Finding the strain along [010] under uniaxial stress that gives Si2GeN4 (P2_1/m) a chosen transverse strain

For Si2GeN4 (P2_1/m), the transverse strain should reach 0.177 %, give or take 0.040 %. The setting varied is the strain along [010] under uniaxial stress, and each run uses PBEsol in the unnamed plane-wave code. Runs are available only at the following settings: -2, -1, +1 and +2 %.

Starting at +2 %, the calculation gives -0.397 %.
So far the result is too low. It is known that a crystal that is stretched in one direction usually shrinks across it, which points the search toward +1 %. That run gives -0.198 %.
A linear estimate based on the last two runs suggests -0.9 %. Since -1 % is the nearest setting available, that is where the next run goes. It gives 0.197 %.
That falls within the tolerance, which completes the search in three runs.

All runs from this section are collected below, in the order in which they were made.

| strain (%) | transverse strain (%) |
|---|---|
| 2 | -0.397 |
| 1 | -0.198 |
| -1 | 0.197 |